At which biaxial strain in the (0001) plane does the elastic constant C11 of ZnS (wurtzite) reach 127.0 GPa, to within 0.9 GPa? Calculations with PBEsol in Quantum ESPRESSO 7.5 are used to find out. A run may be requested at 0, +1, +2 and +3 %, but not at any other setting.

The first run, at +3 %, gives 110.0 GPa. With the first run already at an end of the range and its value too low, there was just one direction left to go. Moving that way to +1 % gave 121.5 GPa. The last two points, joined by a straight line, reach the target at about 0.0 %. The closest available setting, 0 %, gives 127.0 GPa. This is within the tolerance of the target, and the search is complete.